For Ti4Co4NiRu (P4/mmm), the in-plane stress should reach 3.61 GPa, give or take 0.50 GPa. The setting varied is the biaxial strain in the (001) plane, and each run uses PET-OMat-S in UPET 0.3.1. Runs are available only at the following settings: -1.5, -0.75, +0.75 and +1.5 %.

The search starts at +0.75 %, which gives 2.49 GPa.
So far the result is too low. It is known that more stretching needs more tensile stress, which points the search toward +1.5 %. That run gives 4.91 GPa.
No setting meets the tolerance. The target of 3.61 GPa lies between the results for +0.75 % and +1.5 %, but neither is close enough. The closest is +0.75 %, with 2.49 GPa. A straight line between the two results reaches 3.61 GPa at about +1.10 %.